## Biaxial strain in the (110) plane as a control on the density of TiC (rock salt)

The task was to find the biaxial strain in the (110) plane that brought the density of TiC (rock salt) to 4.81 g/cm³, within 0.01 g/cm³. Calculations were done with rVV10 in VASP. Runs were possible only at -0.8, 0, +0.8 and +1.6 %.

At −0.8 %, the first result was 4.86 g/cm³.

+0.8 % came next and gave 4.75 g/cm³. It was chosen because the value had been too high and stretching a crystal usually lowers its density.

Following a straight line through the previous two runs to about −0.07 %, we ran at the nearest setting, 0 %, and obtained 4.81 g/cm³.

This was within the tolerance, and the search ended after three runs.